Which pressure gives Sr2ZrTiO6 (P4/mmm) a band gap of 2.353 eV? The tolerance is 0.009 eV. Runs with PBEsol in FLEUR settle this. The structures used here come from an earlier relaxation with PBE. Each run must use one of the settings 0, 5, 10 and 15 GPa.

Starting at 0 GPa gives a value of 2.284 eV.

The first setting tried was the outermost one available. The value it produced was too low. Only one direction is left open. The next run uses 10 GPa and returns 2.408 eV.

Drawing a straight line through the last two results gives about 5.6 GPa. The closest setting available is 5 GPa. It yields 2.351 eV.

The result matches the target of 2.353 eV within the tolerance. The search stops after three runs.